Search among 12 crystals of space group P-6 for a shear modulus of 102 GPa, tolerance 3 GPa. Each candidate run separately with SevenNet-l3i5 in SevenNet 0.13.0.

Formation energy of the candidates, from earlier calculations:

```
candidate    formation energy (eV/atom)
Na3Ga2In3N6                       0.149
Ta9FeCoS6                        -0.758
ZrTaN2                           -1.328
TiNbN2                           -1.252
Ba3Na3Bi2P                       -0.772
Mn3Ni3BiP2                       -0.283
Ta3Co3SiGe2                      -0.449
Nb3Al3N8                         -0.943
ZrCrN2                           -0.629
ZrMoN2                           -0.828
Al3P3N8                          -0.780
Hf3Co3SiGe2                      -0.705
```

For crystals of space group P-6, a higher formation energy mostly goes with a lower shear modulus. That is from earlier results. We use it to pick the next candidate.

Run 1 is Ta9FeCoS6. Its shear modulus comes out at 27 GPa. Under target, so lower formation energy next. Candidate ZrTaN2, formation energy -1.328 eV/atom. Result: 104 GPa. That matches the target of 102 GPa. This is the crystal we looked for.